Which of 8 crystals that contain indium has an effective electron mass of 0.148 mₑ, within 0.010 mₑ? We calculated the effective electron mass with RPBE in SIESTA, one candidate at a time. Earlier calculations provide the band gap for all candidates, as summarised below.

| candidate | band gap (eV) |
|---|---|
| AlInO3 (R3c) | 2.050 |
| ScInO3 (R32) | 2.598 |
| Al3InO6 (R3) | 3.273 |
| GaInO3 (R32) | 1.127 |
| AlIn3N4 (Cm) | 0.340 |
| AlInAs2 (R3m) | 0.312 |
| Al6InSb7 (R3m) | 0.660 |
| Al2GaInO6 (R3) | 2.705 |

Earlier results for crystals that contain indium show that those with a larger band gap mostly have a larger effective electron mass. This trend was used to guide the choice among the candidates.

The calculation for ScInO3, taken first, gives 0.345 mₑ.

With the value above the target, the search moved to Al6InSb7, a crystal with a smaller band gap (0.660 eV), which gives 0.059 mₑ.

Fitting a straight line to the last two points, the target corresponds to a band gap near 1.263 eV. GaInO3, at 1.127 eV, is the nearest candidate left and yields 0.145 mₑ.

This crystal thus satisfies the target of 0.148 mₑ within the tolerance and is the one sought.